**Finding the biaxial strain in the (0001) plane that gives LuRe6Sn6 (P6/mmm) a chosen in-plane stress**

To find the biaxial strain in the (0001) plane at which LuRe6Sn6 (P6/mmm) has an in-plane stress of -4.364 GPa within 0.900 GPa, runs at several settings are calculated with PET-OMAD-S in UPET 0.3.1. Calculations are available only at -2.4, -1.2, +1.2 and +2.4 %.

The first run, at +2.4 %, gives 8.103 GPa.

So far the value is too high. It is known that more stretching needs more tensile stress, and this points to -1.2 % as the next setting. The calculation there gives -4.969 GPa. The result is within the tolerance, and with that the search is complete after two runs.